At which pressure does the isotopically pure lattice thermal conductivity at 300 K of C (diamond) come to 3693.4 W/(m K), within 20.0 W/(m K)? We find out with PBEsol in Quantum ESPRESSO 7.5. Our data set gives results at 0, 4, 8, 12 and 16 GPa only.

The search starts at 0 GPa, with a result of 3229.2 W/(m K). With the first run placed at the extreme end of the range and its result too low, the search could only move in one direction. 8 GPa was therefore tried next, giving 3464.4 W/(m K). A straight line through the last two runs reaches the target at about 15.8 GPa. The nearest available setting is 16 GPa. It gives 3692.9 W/(m K). This meets the target. At 16 GPa the value is 3692.9 W/(m K), close enough to 3693.4 W/(m K). The search takes three runs.

Here are all the runs in order.

```
pressure (GPa)  lattice thermal conductivity at 300 K, single isotopes (W/(m K))
0                                                                         3229.2
8                                                                         3464.4
16                                                                        3692.9
```